**Screening films that contain carbon for a target ionisation energy**

The goal is a crystal with an ionisation energy of 6.7 eV, within 0.1 eV, from a pool of 11 films that contain carbon. Calculations with PBE, run in VASP, check the candidates one by one. The following table lists the band gap of the candidates, known from earlier calculations.

```
candidate       crystal structure                    film  band gap (eV)
Al4SiC2(11-20)                  –  7 Å, Si at the surface           0.30
MgCO3(110)                   Pnma                   4.7 Å           4.04
CaBe2CS(11-20)               P3m1                   5.1 Å           1.26
MgAl2C2(10-11)              P-3m1                  10.5 Å           1.58
Rb2PdC2(11-20)              P-3m1                   5.5 Å           0.83
GeSiC2(110)                 I-42d         7.9 Å, H-capped           2.29
Sc2SeC(11-20)                R-3m                   7.0 Å           0.74
SrCO3(010)                   Pnma                  10.3 Å           3.65
SiPbC2(11-20)              P6_3mc                   3.4 Å           0.53
SnC(110)              zinc blende        10.7 Å, H-capped           1.49
AlAuC2N4(010)                C2/m                   7.9 Å           2.31
```

Within films that contain carbon, earlier results link a larger band gap to a higher ionisation energy in most cases. That link steers the choice.

1. The search starts with GeSiC2(110), whose ionisation energy turns out to be 4.8 eV.
2. The value falls short, which calls for a larger band gap. Next comes MgCO3(110), with 4.04 eV, and it yields 6.7 eV.

That is close enough to the target to end the search, after two runs, with this crystal.